We search for the pressure that brings the band gap of Cs2PtCl6 (Fm-3m) to 2.96 eV within 0.02 eV, using HSE06@PBE in GPAW. Before these runs, PBEsol relaxes each crystal structure. We can run calculations only at 0, 1, 2, 3 and 4 GPa.

A first calculation at 0 GPa returns 3.39 eV. The search opens at the extreme end of the range, and the result there is too high. That leaves settings on one side only. We run 2 GPa next and obtain 3.14 eV.

A straight line through the last two runs reaches the target at about 3.4 GPa. The nearest available setting is 3 GPa, which gives 3.05 eV. A linear estimate from the last two results points to roughly 4.0 GPa, so the next run goes to 4 GPa, the closest available setting, and returns 2.97 eV. This lies within the tolerance around the target of 2.96 eV, so the search stops after four runs.